Share of Ga replaced by In and the lattice parameter c of GaAlN2 (P3m1): locating a target value

The task is to find the share of Ga replaced by In at which GaAlN2 (P3m1) has a lattice parameter c of 10.356 Å. A deviation of 0.030 Å is allowed. Each run is a calculation with r2SCAN, done in VASP 6.6.1. Only the following settings can be computed: 0, 25, 50, 75 and 100 %.

We start at 50 %. The result is 10.504 Å.

We are too high, but one run cannot show the way. The next run is at 25 %. It gives 10.351 Å. With 10.351 Å, the run at 25 % meets the target. The search is over after two runs.